**Tuning the volume per atom of K2S (antifluorite) by strain along [110] under uniaxial stress**

The aim is to find the strain along [110] under uniaxial stress at which K2S (antifluorite) has a volume per atom of 32.38 Å³, to within 0.02 Å³. Calculations were carried out with PBEsol in Quantum ESPRESSO. The available settings are limited to -1.5, -0.75, 0, +0.75 and +1.5 %.

The search begins at -0.75 %, where the result is 32.46 Å³. So far the value is too high. It is known that stretching a crystal usually gives it more volume. The search therefore continues with -1.5 %, and the result is 32.37 Å³. The tolerance is satisfied with this run, which concludes the search after two runs.